Matching a wanted band gap within crystals of two elements

Here 15 crystals of two elements are checked one at a time for a band gap of 5.6 eV, to within 0.1 eV, using PBE+D3(BJ) in VASP 6.6.1. From earlier calculations, we already know the formation energy of every candidate. The table lists them.

\begin{tabular}{lrr}
\hline
candidate & structure & formation energy (eV/atom) \\
\hline
SrH2 & fluorite & -0.5727 \\
Nb2O5 & Pbam & -2.5999 \\
BaSi2 & P6/mmm & -0.4007 \\
P2Se3 & C2/m & -0.0055 \\
GaTe & P-6m2 & -0.3049 \\
TeO2 & Pbca & -1.0977 \\
BiSe & P-3m1 & -0.3332 \\
SnO & Cmc2\_1 & -1.2444 \\
InS & P-6m2 & -0.5865 \\
ZrS2 & P2\_1/c & -1.6544 \\
SiO2 & P6\_222 & -2.8194 \\
TaTe2 & R-3m & -0.3065 \\
AsP & Cmc2\_1 & 0.0703 \\
BiSe & NiAs type & -0.1769 \\
AlAs & wurtzite & -0.4112 \\
\hline
\end{tabular}

We can use a trend seen before in crystals of two elements: a higher formation energy mostly comes with a smaller band gap. It points to the next candidate.

First up is TeO2, with a band gap of 2.1 eV. Since the result is too low, we turn to SiO2, which has a lower formation energy (-2.8194 eV/atom). It gives 5.6 eV. That fits the target of 5.6 eV. The crystal is found after two runs.